# Finding the biaxial strain in the (010) plane that gives MgZn2CdS4 (Amm2) the wanted band gap

At which biaxial strain in the (010) plane does the band gap of MgZn2CdS4 (Amm2) reach 2.89 eV, within 0.01 eV? To answer this, we ran HSE06@PBE calculations in GPAW. Before these calculations, all structures had been relaxed with r2SCAN. Keep in mind that results exist only at 0, +1.2, +2.4 and +3.6 %.

A first calculation at 0 % comes out at 2.92 eV. An extreme setting was tried first. The value there is too high. Only one direction is left open. Setting +2.4 % is run next. It yields 2.74 eV. The results at 0 % and +2.4 % bracket the target, so +1.2 % is next. It gives 2.89 eV. It is within the tolerance, so the search is done after three runs.